### Screening crystals that contain sulfur for their minimum direct gap

Which of 12 crystals that contain sulfur has a minimum direct gap of 2.58 eV, within 0.04 eV? To find out, the minimum direct gap is calculated with rev-vdW-DF2 in VASP for one candidate at a time. The table below lists the mean nearest-neighbour distance of each candidate, as known from earlier calculations.

```
candidate	structure	mean nearest-neighbour distance (Å)
Ge4SnTe4S	R3m	2.830
BePb4Se4S	I4mm	2.633
Ga4In4Se7S	Pm	2.527
CdSe4S	Pmn2_1	2.385
HfSn3Se5S3	P3m1	2.658
In8Te2Se3S3	Cm	2.655
ZrSn2S6	C2/m	2.575
Ge4SnSeS4	R3m	2.638
W2Se3S	C2/m	2.481
WMo3S8	Pmm2	2.410
CdMoSO6	P-42_1m	1.753
WMo3Te4S4	Pm	2.520
```

The search is guided by a trend seen in earlier results for crystals that contain sulfur, namely that those with a larger mean nearest-neighbour distance mostly have a smaller minimum direct gap.

Our first calculation is for W2Se3S, and the result is 1.30 eV. We are below the target, so a crystal with a smaller mean nearest-neighbour distance comes next. For CdMoSO6, with 1.753 Å, the value is 2.58 eV. This is close enough to the target of 2.58 eV, so this is the crystal we set out to find.